The aim is to find the biaxial strain in the (0001) plane at which the band gap of NiBr2 (R-3m) reaches 0.26 eV, within 0.01 eV. This is determined by a series of LDA calculations in FLEUR MaX-R8.1. Structural relaxation was carried out beforehand with a different method, PBE+D3(BJ). Calculations are available only at the following settings: 0, +0.8, +1.6 and +2.4 %.

The initial setting is 0 %. This gives 0.18 eV. The initial calculation was made at an extreme setting and produced a value below the target. This leaves only settings on one side, and the search proceeds to +1.6 %, for which the result is 0.23 eV. Drawing a straight line through the two most recent points, one expects the target at roughly +2.56 %. The run at +2.4 %, the nearest available setting, gives 0.26 eV. With 0.26 eV at +2.4 %, the target of 0.26 eV is met. The search required three runs.

The complete set of runs, arranged in the order in which they were made, is given in the table below.

```
strain (%)	band gap (eV)
0	0.18
1.6	0.23
2.4	0.26
```